The task is to find, among 13 crystals that contain nitrogen, a crystal whose formation energy is -0.995 eV/atom to within 0.070 eV/atom. The formation energy is computed with HSE06 in VASP 6.6.1, one crystal after another.

From earlier calculations we have the following values of mean nearest-neighbour distance for the candidates.

```
candidate,structure,mean nearest-neighbour distance (Å)
Na4P3C4N,Pmm2,1.868
MgCN2,I-42d,1.427
Al5InN6,P3m1,1.901
SrHfN2,R-3m,2.340
ZnAlNO,Pmc2_1,1.866
CuPN2,I-42d,1.757
Sc2GaInN4,P2/m,2.216
Li4NF,R-3m,1.987
MgZnC2N4,I2_12_12_1,1.422
CN,Pnnm,1.424
ZnCN2,R-3m,1.465
Zn2P3C2N,Cc,1.641
InBN2,R3m,1.699
```

Earlier results for crystals that contain nitrogen show that those with a larger mean nearest-neighbour distance mostly have a lower formation energy. We use this to decide which candidate to try next.

1. The first candidate is MgZnC2N4, and its formation energy comes out as -0.372 eV/atom.
2. The value exceeds the target, so InBN2, with a larger mean nearest-neighbour distance of 1.699 Å, comes next and gives 0.154 eV/atom.
3. Here the trend breaks down: InBN2 ends up further from the target. We keep in mind that the mean nearest-neighbour distance is only a rough guide and continue. Since we are above the target, we move to a larger mean nearest-neighbour distance and try Sc2GaInN4, with a mean nearest-neighbour distance of 2.216 Å. This gives -0.970 eV/atom.

This crystal matches the target of -0.995 eV/atom, and the search ends after three runs.